What pressure gives Sc2AlIn3N6 (Pmm2) the minimum direct gap we are after

The aim here is to find the pressure at which Sc2AlIn3N6 (Pmm2) has a minimum direct gap of 1.290 eV, give or take 0.020 eV, using calculations with PBEsol in Quantum ESPRESSO. The calculations can only be run at a fixed set of settings, however: 0, 2, 4 and 8 GPa.

At 0 GPa, the starting point, the result is 1.135 eV. The search began at an extreme setting, and the result came out too low. That leaves settings on one side only. Trying 4 GPa next gives 1.291 eV. The result is within the tolerance, so the search finishes after two runs. Exactly 1.290 eV would come at roughly 3.97 GPa, to judge by interpolating between the runs.